One candidate at a time, the bulk modulus of 14 crystals of four elements is calculated with PET-MAD-S 1.6 in UPET until one comes to 218.8 GPa within 9.0 GPa. Earlier calculations supply the volume per atom for the candidates, tabulated here.

```
candidate    structure  volume per atom (Å³)
CsSnICl2        P4/mmm                 38.85
AlGaBN3           P3m1                  9.24
Cu2HgGeTe4        Aem2                 29.07
Cs2SnPbCl6      P4/mmm                 35.54
Cd4Te2SeS           Pm                 31.02
NbWPC             Pmma                 13.28
YSc6InN8          C2/m                 11.92
Y2ScAl3N6         C2/m                 10.88
HfAlN2F          P-6m2                 11.30
Ga5Sb2AsP2          Pm                 24.01
ZrTaNbN3          C2/m                 11.27
TaMo2CN2         P-6m2                 10.47
TaNb3Sb2As2         Cm                 19.38
HfTaW2Mo2         Imm2                 17.42
```

Earlier results for crystals of four elements show that those with a larger volume per atom mostly have a lower bulk modulus, which guides the choice.

The search starts with TaMo2CN2, which gives 286.3 GPa.

Too high, so the search moves to a larger volume per atom and takes HfTaW2Mo2, with 17.42 Å³. The result is 197.9 GPa.

A straight line through the last two results puts the target at a volume per atom of about 15.78 Å³. Of those left, NbWPC comes nearest (13.28 Å³) and gives 220.5 GPa.

The search ends with this crystal, which meets the target after three runs.